Target for this series: a change in volume per atom of -4.751 % for Ge2Sb2Te5 (P-3m1), within 0.300 %, by adjusting the pressure. Calculations are done with LDA in CP2K 2026.2. It should be recorded that runs were possible at 1, 2, 3 and 4 GPa and at no other settings.

The first run, at 2 GPa, gave -3.981 %. The value exceeds the target, and one run alone does not indicate the direction. A second run at 4 GPa gave -6.986 %. The target is enclosed by the runs at 2 GPa and 4 GPa. A run at 3 GPa, which lies between them, gave -5.530 %. The target of -4.751 % is bracketed by the results for 2 GPa and 3 GPa, which are neighbours among the available settings. Both miss the tolerance, so no setting is accepted. The result for 2 GPa is the closest, at -3.981 %. By linear interpolation the target would be reached at about 2.5 GPa.